Selecting among crystals of 5 elements by band gap

Goal: a band gap of 3.80 eV, within 0.20 eV, among 12 crystals of 5 elements. Candidates are calculated singly with B3LYP in VASP. The geometries are those obtained by relaxing each crystal with PBE.

The following table gives the known mean atomic mass for every candidate.

\begin{tabular}{lr}
\hline
candidate & mean atomic mass (u) \\
\hline
SrZrTiPbO6 (Pm) & 52.99 \\
SrZrHfPbO6 (Pm) & 66.05 \\
KCdCO3F (P-6m2) & 32.93 \\
ZrHfSiGeO8 (Pmmm) & 41.54 \\
Ga4In4Sb4AsP3 (P3m1) & 87.07 \\
YSc2Ga2InN6 (C2) & 43.09 \\
BaSrHfTiO6 (Pmmm) & 54.73 \\
LaScAlBiO6 (R3) & 51.58 \\
NaLiTaNbO6 (C2) & 39.98 \\
KSrCO3F (P-6m2) & 29.39 \\
KCaCO3F (P-6m2) & 22.60 \\
NdTaZnPbO6 (F-43m) & 69.38 \\
\hline
\end{tabular}

Earlier results for crystals of 5 elements show that those with a higher mean atomic mass mostly have a smaller band gap. This guides the choice of the next candidate.

1. We start with NdTaZnPbO6 and obtain 0.56 eV.
2. The result is too low. With a lower mean atomic mass of 39.98 u, NaLiTaNbO6 is next and gives 5.69 eV.
3. The linear estimate from the last two results places the target near a mean atomic mass of 50.81 u. The closest candidate left is LaScAlBiO6 (51.58 u), which yields 3.97 eV.

Its value matches the target of 3.80 eV within the tolerance, so this is the crystal we were looking for.